The question for PtS (P4_2/mmc) is at which pressure its lattice parameter c reaches 6.1542 Å, within 0.0009 Å. We are answering it with TPSS calculations in VASP 6.6.1. For now, the set of settings we can run is limited to 0, 2.5, 5, 7.5 and 10 GPa.

We started at 0 GPa and got 6.1439 Å. A value that is too low from the very end of the range narrows things down to one side. Our next run therefore used 2.5 GPa, and it returned 6.1447 Å. The value moved toward the target but fell short, so the next run is further along, at 5 GPa, giving 6.1482 Å. The linear estimate from the two most recent runs is about 9.3 GPa, so we went to the nearest available setting, 10 GPa. That gives 6.1624 Å. A linear estimate from the last two runs points to about 7.1 GPa. The nearest available setting is 7.5 GPa, and it gives 6.1542 Å. That is within the tolerance, so the search ends here after five runs.